Using SevenNet 0.13.0 with SevenNet-0+D3(BJ), we calculate the density of one candidate at a time until one of the 11 crystals of space group R-3m comes within 0.10 g/cm³ of 5.49 g/cm³. Here are the candidates together with their known mean atomic mass.

| candidate | mean atomic mass (u) |
|---|---|
| HfIN | 106.47 |
| Y2ScGaN4 | 43.56 |
| CsNaF2 | 48.47 |
| BiSbTeSe2 | 123.26 |
| LaY3Zr4O14 | 45.20 |
| Cs2CdS2O6 | 48.94 |
| ScGaN2 | 35.67 |
| KNaF2 | 25.02 |
| La3YZr4O14 | 49.75 |
| LiAlO2 | 16.48 |
| RbNaF2 | 36.61 |

We can use what is known about crystals of space group R-3m. In earlier results, those with a higher mean atomic mass mostly had a higher density, and we choose the next candidate accordingly.

The search starts at BiSbTeSe2, and the density we obtain is 7.07 g/cm³. The result is above the target, so the next candidate should have a lower mean atomic mass. We take HfIN, whose mean atomic mass is 106.47 u, and get 8.75 g/cm³. This is a reminder that mean atomic mass is only a guide. The result for HfIN went the wrong way, and the search goes on. To bring the result down, we pick a crystal with a lower mean atomic mass, namely LaY3Zr4O14 at 45.20 u. The calculation gives 5.52 g/cm³. This crystal meets the target of 5.49 g/cm³ within the tolerance, so it is the one we were looking for. The search took three runs.